The task is to find the share of Ge replaced by Sn that brings the maximum zone-centre vibration frequency of GeS2 (I-42d) to 372.81 cm⁻¹. A deviation of up to 2.00 cm⁻¹ is accepted. We use r2SCAN in the unnamed plane-wave code. The calculations can be done at 0, 25, 50, 75 and 100 % only.

At 0 %, the first run yields 412.73 cm⁻¹. The search started from an extreme setting. That run gave a value that was too high. All remaining settings therefore lie on one side. The next choice was 50 %, which gave 410.10 cm⁻¹. The step helped but was too small. Going on to 75 % gives 399.08 cm⁻¹.

This moved toward the target, but not far enough. We go further, to 100 %. The result is 371.66 cm⁻¹. The result lies within the tolerance. No further runs are needed. Between the runs, the value should equal 372.81 cm⁻¹ at about 99.0 %.

The table shows the full set of runs in their original order.

\begin{tabular}{lr}
\hline
share replaced (\%) & max. vibration at Γ (cm⁻¹) \\
\hline
0 & 412.73 \\
50 & 410.10 \\
75 & 399.08 \\
100 & 371.66 \\
\hline
\end{tabular}